Finding the biaxial strain in the (0001) plane at which NbSbBr (P3m1) reaches a target density of states near the Fermi level

The goal is a density of states near the Fermi level of 0.81 states/eV per atom for NbSbBr (P3m1), within 0.01 states/eV per atom, by adjusting the biaxial strain in the (0001) plane. The runs below were done with vdW-DF-cx in SIESTA. Of all the settings one might want, only -1, -0.5, 0, +0.5 and +1 % can actually be computed.

Starting at −1 %, the calculation gives 0.61 states/eV per atom. At an end of the range, the first value was too low. There is nothing further out to try, so the search steps inward to 0 %, where the value is 0.69 states/eV per atom. A linear estimate based on the last two runs suggests +1.50 %. The closest setting is +1 %, and the calculation there gives 0.81 states/eV per atom. This result is close enough to 0.81 states/eV per atom, and the search ends after three runs.

For reference, the table below lists every run from above in the order they were run.

| strain (%) | DOS within 0.2 eV of the Fermi level (states/eV per atom) |
|---|---|
| −1 | 0.61 |
| 0 | 0.69 |
| 1 | 0.81 |